**Finding a target band gap among crystals that contain aluminium**

We are looking for a crystal among 9 crystals that contain aluminium whose band gap is 0.899 eV, give or take 0.070 eV. Each candidate is calculated separately with PBE in VASP 6.6.1.

We start from the mean nearest-neighbour distance of each candidate, which earlier calculations provide. The table shows the values.

| candidate | mean nearest-neighbour distance (Å) |
|---|---|
| Al6Co2CuIr3 (P-3m1) | 2.55 |
| Al8Ni2PtRu (C2) | 2.53 |
| AlInAu (half-Heusler) | 2.76 |
| Al4P3N (P-43m) | 2.14 |
| Sc2AlN3 (R3) | 2.00 |
| K2NaAlP2 (Ibam) | 2.80 |
| Al2GaP3 (Cm) | 2.38 |
| Mg5ZnAl2 (Amm2) | 2.97 |
| Al2InNi (P2/m) | 2.63 |

Earlier results for crystals that contain aluminium show that those with a larger mean nearest-neighbour distance mostly have a smaller band gap. We use this to guide the choice.

We start with Al2InNi, which gives 0.000 eV.

That is too low, so we move to a crystal with a smaller mean nearest-neighbour distance: Al4P3N, at 2.14 Å. It gives 0.561 eV.

To bring the result up, we choose Sc2AlN3, whose mean nearest-neighbour distance of 2.00 Å is smaller. Its result is 1.828 eV.

After three runs, the search ends without a match. Going by the results so far and the rule we used to choose candidates, the crystal we want should have a mean nearest-neighbour distance between 2.00 Å and 2.14 Å, but none of the untried candidates falls in that range. The closest result was the one for Al4P3N, at 0.561 eV.